Finding the pressure that gives GaBP2 (P-4m2) a chosen volume per atom

I tried to determine the pressure at which GaBP2 (P-4m2) reaches a volume per atom of 15.74 Å³, allowing a deviation of 0.03 Å³. All runs were done with PBE in ABINIT 10.8.3. The settings available to me were 0, 1.5, 3 and 4.5 GPa, and no others.

At 4.5 GPa, where I began, the value came out as 15.34 Å³. Because pressure lowers the volume per atom, and my value was too low, I tried 3 GPa next and obtained 15.53 Å³. I drew a straight line through my last two results, which crosses the target near 1.3 GPa. The nearest setting available was 1.5 GPa, giving 15.73 Å³. Since this lies within the tolerance, I took it as the final result and stopped.